Task: find the pressure at which the minimum direct gap of HfZn2SnN4 (Pc) reaches 1.457 eV, within 0.010 eV. Calculations with PBE in VASP 6.6.1 answer this. Calculations can be set up at 0, 4, 8 and 16 GPa and at no other settings.

Run 1 is at 0 GPa: 1.204 eV. The opening run at the end of the available range fell short of the target. With one side excluded, 4 GPa is tried next. It gives 1.280 eV. A straight-line estimate gives about 13.3 GPa. The nearest setting, 16 GPa, yields 1.460 eV. The target is met within the tolerance, which ends the search.